One candidate at a time, PBEsol calculations in VASP 6.6.1 give the electron affinity of 9 films with (11-20) faces that contain phosphorus, until one reaches 4.261 eV within 0.030 eV. Each crystal structure had been relaxed with PBE beforehand. The candidates and their band gaps, as found in earlier calculations, are these:

| candidate | crystal structure | film | band gap (eV) |
|---|---|---|---|
| ZnSiAsP(11-20) | R3m | 3.9 Å | 0.481 |
| AlInAsP(11-20) | R3m | 4.1 Å | 1.896 |
| AlInP2(11-20) | R3m | 6.1 Å | 0.621 |
| Ga2AsP(11-20) | P3m1 | 5.9 Å | 0.903 |
| InBP2(11-20) | R3m | 3.7 Å | 1.142 |
| In2BSb2P(11-20) | P3m1 | 8.4 Å | 0.289 |
| GaInP2(11-20) | P3m1 | 8.1 Å | 1.630 |
| Al2AsP(11-20) | P3m1 | 11.9 Å | 1.546 |
| Al2In3P5(11-20) | R3m | 8.2 Å | 1.420 |

The choice of candidate follows a pattern seen earlier for films with (11-20) faces that contain phosphorus. Where the band gap is larger, the electron affinity is mostly smaller.

1. First comes GaInP2(11-20), whose electron affinity is 3.816 eV.
2. Too low. The next candidate should have a smaller band gap, so we take Ga2AsP(11-20) (0.903 eV). Its result is 4.572 eV.
3. A straight line through the last two results puts the target at a band gap of about 1.202 eV. Of the remaining candidates, InBP2(11-20) comes nearest, with 1.142 eV, and it gives 4.254 eV.

This crystal is therefore the one sought, and the search ends after three runs.